The minimum direct gap of La2TaNbO8 (C2) was to be brought to 5.934 eV, within 0.005 eV, by choice of the biaxial strain in the (100) plane. The runs used HSE06@PBE in GPAW. The crystal structures had been relaxed with r2SCAN beforehand. Only the settings -2.25, -1.5, -0.75 and 0 % were available for the runs.

The search began at 0 %, which gave 5.953 eV. After the first run at an extreme setting gave a value that was too high, the search was limited to settings on one side. The result for -1.5 % was 5.909 eV.

The last two runs, joined by a straight line, met the target near -0.65 %. The next run used -0.75 %, as near as was available, and gave 5.937 eV. The result fell within the tolerance, and no further runs were needed.

The following table lists the runs in the order they were made.

\begin{tabular}{lr}
\hline
strain (\%) & minimum direct gap (eV) \\
\hline
0 & 5.953 \\
-1.5 & 5.909 \\
-0.75 & 5.937 \\
\hline
\end{tabular}